Our target is a volume per atom of 13.638 Å³ for FeNiPdPt (Pmmm), with a tolerance of 0.005 Å³. The setting we vary is the strain along [010] under uniaxial stress, and each run uses PBE in SIESTA. Calculations are available only at the following settings: -1, 0, +1 and +2 %.

Our first setting is 0 %. The result is 13.691 Å³. So far the result is too high, and stretching a crystal usually gives it more volume. The search therefore moves to -1 %, on the side that corrects this, and obtains 13.640 Å³. With that, the target is reached within the tolerance and the workflow stops.